Suppose we need Ga3InSe2S2 (P3m1) with a minimum direct gap of 0.25 eV, within 0.03 eV. Which biaxial strain in the (0001) plane achieves this? Calculations with LDA in CP2K 2026.2 will tell. Calculations are available only at the following settings: 0, +1, +2 and +3 %.

A first calculation at +1 % returns 0.64 eV.

The value is too high, but one result does not show the direction. A second run at +2 % gives 0.43 eV.

Next, a straight line through the two latest points suggests about +2.9 %. The nearest available choice, +3 %, yields 0.24 eV.

We have reached the target of 0.25 eV within the tolerance, so we stop.